The question addressed here was at which biaxial strain in the (001) plane the density of MgZnW2O8 (P2) would equal 7.221 g/cm³ to within 0.020 g/cm³. It was answered with PBE calculations in VASP 6.6.1. The grid of settings comprised -2, -1, 0, +1 and +2 % only.

The initial setting was 0 %, giving 7.124 g/cm³.

The result was too low. It is known that stretching a crystal usually lowers its density. The search therefore moved to -1 %, and this run gave 7.215 g/cm³.

This agreed with the target of 7.221 g/cm³ within the tolerance, and no more runs were needed after two runs.